## Finding the strain along [001] under uniaxial stress that gives KSi2BO6 (P2_12_12_1) a chosen uniaxial stress

We want to know at which strain along [001] under uniaxial stress the uniaxial stress of KSi2BO6 (P2_12_12_1) comes to 4.1 GPa, allowing a deviation of 0.4 GPa. Calculations with PET-OMat-S+D3(BJ) in UPET 0.3.1 give the answer. You may choose only among -3, -1.5, +1.5 and +3 %, since no other settings can be run.

The first run, at -3 %, gives -4.2 GPa. To correct a value that is too low, we use the fact that more stretching needs more tensile stress. This leads to +1.5 %, and the run gives 2.1 GPa. A straight line through the last two runs reaches the target at about +2.9 %. The nearest available setting is +3 %, which gives 4.2 GPa. This meets the tolerance, and the search finishes.

The following table shows each of the runs described above, in chronological order.

```
strain (%),uniaxial stress (GPa)
-3,-4.2
1.5,2.1
3,4.2
```